The aim was a volume per atom of 10.903 Å³ for NiCu7 (Cmmm), to within 0.050 Å³, by adjusting the pressure. The calculations used PBE in SIESTA. No settings other than 0, 4, 8, 12 and 16 GPa can be used for the runs.

At 4 GPa, the calculation gives 11.405 Å³. At this point the result is too high. It is known that pressure lowers the volume per atom, so the search moves to 12 GPa. This gives 10.930 Å³. That is close enough to the target of 10.903 Å³, and the search concludes after two runs.